**Setting the lattice parameter c of Ni2SbAs (P-6m2) by adjusting the pressure**

Here I determine the pressure at which Ni2SbAs (P-6m2) reaches a lattice parameter c of 4.9785 Å, within 0.0040 Å, by calculation with PBEsol in the unnamed plane-wave code. Only the following settings can be computed: 0, 2, 4, 6 and 8 GPa.

Starting at 0 GPa, I get 5.0227 Å. The result is too high. I know that pressure usually shortens the lattice parameters, so the next setting is 4 GPa. It gives 4.9795 Å. This satisfies the tolerance, so no further run is needed.